Problem: which of 12 films that contain tin has a work function of 4.284 eV, within 0.020 eV? The work function is calculated for one candidate at a time with PBEsol in the unnamed plane-wave code.

Earlier calculations give the following values of mean nearest-neighbour distance for the candidates.

| candidate | crystal structure | film | mean nearest-neighbour distance (Å) |
|---|---|---|---|
| AgSnBi(10-11) | R-3m | 11.5 Å | 2.8483 |
| Cu2SnTe3(100) | Imm2 | 8.6 Å | 2.5499 |
| VReSi2Sn2(100) | – | 8 Å, Sn at the surface | 2.6451 |
| CuAuSn2(11-20) | P312 | 3.7 Å | 2.6229 |
| SnBi(001) | Cmce | 13.0 Å | 3.0979 |
| SnTeSe(11-20) | P3m1 | 8.3 Å | 2.6886 |
| Ti2ZnSn(110) | Pmmm | 11.8 Å | 2.7739 |
| Si2GeSnC2(100) | Imm2 | 7.8 Å | 2.0088 |
| CoCuSn2(11-20) | P-3m1 | 6.0 Å | 2.5237 |
| AuSnAs(100) | C2 | 10.0 Å | 2.5418 |
| AuSnSb(001) | P2_13 | 10.0 Å | 2.6919 |
| NiAg2Sn(100) | – | 9 Å, Ni at the surface | 2.6899 |

Among films that contain tin, earlier results show that the work function is mostly smaller where the mean nearest-neighbour distance is larger. This rule guides the search.

1. Starting with SnTeSe(11-20), the calculation gives a work function of 4.825 eV.
2. To bring the value down, SnBi(001) is calculated (mean nearest-neighbour distance 3.0979 Å, larger): 4.077 eV.
3. As the value falls short of the target, the next candidate should have a smaller mean nearest-neighbour distance. This is AgSnBi(10-11), at 2.8483 Å, which gives 4.292 eV.

That result matches the target of 4.284 eV, and the search stops after three runs.